# Locating a crystal of specified electron affinity among films with (110) faces

Candidates are drawn from 12 films with (110) faces, and for each in turn the electron affinity is calculated with PBE+D3 in SIESTA. The aim is a value of 3.83 eV, within 0.09 eV. All structures used here had first been relaxed with PBEsol. Earlier calculations give the band gap of every candidate, as set out in the following table.

| candidate | crystal structure | film | band gap (eV) |
|---|---|---|---|
| SiO2(110) | rutile | 8.9 Å | 3.36 |
| LuPO4(110) | I4_1/amd | 9.6 Å | 4.72 |
| AlAs(110) | zinc blende | 10.0 Å | 0.77 |
| Ag3IBr2(110) | I4/mmm | 11.6 Å | 1.32 |
| Cs2InAgF6(110) | Fm-3m | 9.6 Å | 2.33 |
| MgO(110) | rock salt | 11.9 Å | 2.19 |
| CsSrCl3(110) | Cmcm | 16.5 Å | 5.03 |
| AlSb(110) | zinc blende | 10.9 Å | 0.49 |
| NaAgO(110) | I4/mmm | 6.6 Å | 1.64 |
| Rb2Se3(110) | Cmc2_1 | 6.2 Å | 1.43 |
| ZnSnSb2(110) | I-42d | 4.4 Å | 0.58 |
| MgZnO2(110) | P4/mmm | 6.4 Å | 1.46 |

Within films with (110) faces, earlier work shows that a smaller electron affinity is mostly found together with a larger band gap, and candidates are chosen accordingly. The first candidate is CsSrCl3(110), with an electron affinity of 1.42 eV. With the result below the target, MgZnO2(110) follows, having a band gap of 1.46 eV, which is smaller. Its result is 2.98 eV. The result falls short of the target. The next candidate is therefore AlSb(110), whose band gap is smaller at 0.49 eV, and it yields 4.18 eV. Linear estimation from the last two results points to a band gap near 0.77 eV. AlAs(110), whose band gap is 0.77 eV, is the closest left, and it gives 4.46 eV. The value for AlAs(110) departs from the target rather than approaching it, so the band gap is only a partial guide. With the result above the target, Rb2Se3(110) follows, having a band gap of 1.43 eV, which is larger. Its result is 2.20 eV. The value lies below the target, so Ag3IBr2(110), whose band gap of 1.32 eV is smaller, is calculated next, giving 3.89 eV. That result is within the tolerance, and this crystal is therefore the one sought.